Which of the 9 crystals of space group R3m that contain selenium has an elastic constant C33 of 64.4 GPa, within 2.0 GPa, is found by calculating candidates in turn with PET-OMAD-S in UPET.

From earlier calculations, the mean nearest-neighbour distance of every candidate is known. The values are:

| candidate | mean nearest-neighbour distance (Å) |
|---|---|
| Mg5SeS4 | 2.46 |
| Cd8TeSe4S3 | 2.58 |
| Zn4HgTe2Se3 | 2.51 |
| HgSnTeSe | 2.94 |
| Cd2Hg3Se2S3 | 2.56 |
| Tl3SbSe3 | 2.82 |
| SnPbTeSe | 3.05 |
| MgSnSeS | 2.74 |
| Zn5Te3Se2 | 2.52 |

The choice is guided by earlier results for crystals of space group R3m that contain selenium: in these, a larger mean nearest-neighbour distance mostly comes with a lower elastic constant C33. MgSnSeS is calculated first and gives 96.5 GPa. Too high, so a larger mean nearest-neighbour distance is chosen: SnPbTeSe, at 3.05 Å. Result: 51.3 GPa. A line through the last two points meets the target at a mean nearest-neighbour distance of about 2.96 Å. HgSnTeSe, with 2.94 Å, lies closest and yields 65.5 GPa. The result is within the tolerance, so this is the crystal that was looked for.